**Matching a required formation energy within a set of crystals that contain cobalt**

Among 8 crystals that contain cobalt, we look for one whose formation energy is −0.4043 eV/atom, to within 0.0100 eV/atom. Each candidate is calculated in turn with PBEsol, using VASP 6.6.1.

What we know in advance is the mean atomic mass of each candidate, shown in the table below.

| candidate | mean atomic mass (u) |
|---|---|
| FeCo3Ni2 (P3m1) | 58.3 |
| Mg3CoO4 (Pm) | 24.5 |
| AlCoRu (Cmcm) | 62.3 |
| HfCo6Ge6 (P6/mmm) | 74.5 |
| Al3Co4Ge (Pmmm) | 48.7 |
| Fe5CoNi2B8 (Pm) | 33.9 |
| Lu2FeCoC2 (Pmmm) | 81.5 |
| Co3NiSi2Ge2 (Pm) | 54.6 |

The choice is guided by what earlier results show for crystals that contain cobalt: a higher mean atomic mass usually comes with a higher formation energy.

For Lu2FeCoC2, the first candidate, the calculation gives a formation energy of −0.3256 eV/atom. Too high. Following the rule of thumb, we choose HfCo6Ge6, whose mean atomic mass of 74.5 u is lower, and find −0.4000 eV/atom. This crystal is therefore the one we were looking for.